Calculations with HSE06@PBE in GPAW are used to find a pressure for Ba2SiO4 (Pnma). At that setting, the band gap should equal 6.677 eV within 0.005 eV. The structures used here come from an earlier relaxation with PBEsol. Runs are possible at 0, 1.5, 3 and 6 GPa, and at no other setting.

The first setting is 0 GPa. It gives 6.637 eV. The value from the first run is too low. That run used the outermost setting, so nothing lies further in that direction. We therefore turn to 1.5 GPa, and obtain 6.674 eV. This lies within the tolerance of the target, so the search ends.